### Selection among crystals that contain selenium by maximum zone-centre phonon frequency without LO shift

This section describes a search among 9 crystals that contain selenium for one whose maximum zone-centre phonon frequency without LO shift equals 333.4 cm⁻¹, within 10.0 cm⁻¹. Each candidate is calculated individually with SevenNet-0+D3(BJ) in SevenNet.

Each candidate is listed below together with its mean atomic mass, which is already known.

\begin{tabular}{lr}
\hline
candidate & mean atomic mass (u) \\
\hline
Sc2ZnSe2S2 (Cmm2) & 53.91 \\
Ga4Se3S (P3m1) & 68.48 \\
Sr2NiSeO6 (I4/m) & 40.89 \\
Be2HgSeS2 (Imm2) & 60.28 \\
Bi2Te2Se (R-3m) & 150.43 \\
Ga2TeSe (R3m) & 86.50 \\
Ga2SeS (R3m) & 62.62 \\
Hf3SeS5 (Cm) & 86.08 \\
Ga8Se5S3 (P3m1) & 65.55 \\
\hline
\end{tabular}

Previous calculations on crystals that contain selenium show a tendency for the maximum zone-centre phonon frequency without LO shift to be lower when the mean atomic mass is higher. This tendency informs the choice of the next candidate.

Starting with Be2HgSeS2, the result obtained is 516.3 cm⁻¹. This is too high, so a crystal with a higher mean atomic mass is chosen next: Ga2TeSe, with a mean atomic mass of 86.50 u. It gives 270.7 cm⁻¹. A linear estimate from the two most recent results puts the target near a mean atomic mass of 79.81 u. The nearest remaining candidate is Hf3SeS5 (86.08 u), which yields 333.0 cm⁻¹. This is the crystal that was sought, and the search concludes here.